We search 10 crystals that contain tantalum for a formation energy of -0.6103 eV/atom, within 0.0300 eV/atom, calculating one candidate at a time with PET-OMAD-S in UPET 0.3.1.

The table below collects the volume per atom of each candidate, as earlier calculations give it.

```
candidate     structure  volume per atom (Å³)
Ta3Al5             Pmmm                15.955
TaMo          CsCl type                16.307
Li4Sc2TaNbS8       C2/m                16.337
TaMo2CN2          P-6m2                10.223
TaNbW2             C2/c                16.520
HfTa3C4           Pm-3m                11.201
Ti3TaSi8           Pmm2                14.062
TaPdGe           P4/nmm                16.425
Ta2N           I4_1/amd                13.091
TaW2Si3Ge3           Cm                14.465
```

Earlier results for crystals that contain tantalum show that those with a larger volume per atom mostly have a higher formation energy. We use that to pick which candidate to try.

First up is TaMo. It comes out at -0.1710 eV/atom.

Since we're above the target, we try Ti3TaSi8, with its smaller volume per atom of 14.062 Å³. It gives -0.6101 eV/atom.

So this is the crystal we are looking for, and we stop after two runs.